Using PET-OMat-S in UPET 0.3.1, we calculate the Young's modulus of 13 crystals that contain tantalum, one at a time, until we find one at 331 GPa within 9 GPa. Here are the values of formation energy for the candidates, known from earlier calculations.

```
candidate  structure  formation energy (eV/atom)
Ti3TaAl8        Imm2                       -0.39
TaFeRu2      Heusler                       -0.16
TaVN            P3m1                       -0.87
TaSi2           Fddd                       -0.47
Ta2W3N5        P-6m2                       -0.59
TaMnP         P4/nmm                       -0.73
TaW2Mo          Ama2                        0.08
TaW2Ge6         C222                        0.03
TaNbMoSi6     P222_1                       -0.48
TiTaSiGe      Pmn2_1                       -0.33
TaV2N3         P-6m2                       -1.17
TiTaNbN3       P-62m                       -1.29
Ta6CN2         P-31c                       -0.85
```

When choosing among crystals that contain tantalum, it helps that a higher formation energy has mostly gone with a lower Young's modulus in earlier results for such crystals. We let this guide the search.

We begin with TaW2Ge6, which gives 228 GPa.

Too low. The next candidate should have a lower formation energy, so we pick Ti3TaAl8, with -0.39 eV/atom, and get 181 GPa.

Ti3TaAl8 did not behave as the rule of thumb suggested: its result moved away from the target. So the formation energy is not the whole story, and we keep searching. We are too low, which points to a crystal with a lower formation energy. With -0.85 eV/atom, Ta6CN2 fits, and it gives 330 GPa.

That makes this crystal the one we wanted, and the search is done.